Among 14 crystals that contain oxygen, we searched for one with an effective hole mass of 2.988 mₑ to within 0.090 mₑ. Each candidate was calculated in turn with mBJ as implemented in VASP. Before these calculations, the structures were relaxed with PBE, which is a different method.

Previous calculations give the band gap of all candidates. They are summarised in the table that follows.

```
candidate     structure  band gap (eV)
ZnAg2O2          P2_1/c            0.6
AlP3O9               Cc            7.9
YGaO3              C2/m            4.9
Li4AlGa2InO8         C2            4.8
Ba3Ti2PbO9         Amm2            1.9
GeSn3O8            Pmmm            2.0
LiGaO2           Pna2_1            5.3
ZrHf3O8           P-4m2            5.4
Ba3HfSn2O9       P4/mmm            2.6
HfTiPb2O6          Amm2            3.4
Sc3TaO7            Cmmm            4.2
Zn5Cd2O7            R3m            1.6
Al2Ga2SnO8         C2/m            4.5
MgSiO3             Ibam            7.2
```

In earlier results for crystals that contain oxygen, crystals whose band gap is larger mostly have a larger effective hole mass. We rely on this trend when selecting candidates.

The first calculation, for Sc3TaO7, gave 0.874 mₑ. Since the value was below the target, we chose a crystal with a larger band gap. The choice was AlP3O9, at 7.9 eV, which gave 3.663 mₑ. Drawing a straight line through the last two results gives a band gap of about 7.0 eV for the target. We chose MgSiO3, at 7.2 eV, and obtained 2.946 mₑ. It is therefore the crystal that was looked for. The search required three runs.